## Search among crystals of four elements for a given Debye temperature

The target was a Debye temperature of 252.6 K, within 10.0 K, among 12 crystals of four elements. Each candidate was calculated separately with SevenNet-0 in SevenNet.

The mean nearest-neighbour distance of each candidate was known from earlier calculations and is listed in the table below.

```
candidate,mean nearest-neighbour distance (Å)
MnFe2Ni2Pt3 (Cmmm),2.6007
AlIn2SbAs2 (P3m1),2.6046
AlGaCu2O4 (P-3m1),1.8991
Si2GeSn3N8 (Pm),1.8549
Al2Ga3InP6 (P3m1),2.3925
ZrHfMo2N4 (Pmm2),2.2115
ScZnGaO4 (Imma),2.0335
MgZnSeS (P3m1),2.4239
In2Ag2SeS3 (C2),2.5424
Al2In2SbAs3 (R3m),2.5748
ZnPdPb2O6 (R3),2.1135
La3Fe4Ir4B6 (Fmm2),2.2610
```

Earlier results for crystals of four elements had shown that those with a larger mean nearest-neighbour distance mostly had a lower Debye temperature. This guided the choice of candidates.

The first candidate was Al2Ga3InP6, with a Debye temperature of 338.3 K. The result exceeded the target, and MnFe2Ni2Pt3, whose mean nearest-neighbour distance was 2.6007 Å, was chosen for its larger mean nearest-neighbour distance. It gave 252.3 K. This was the crystal that had been looked for, and the search ended.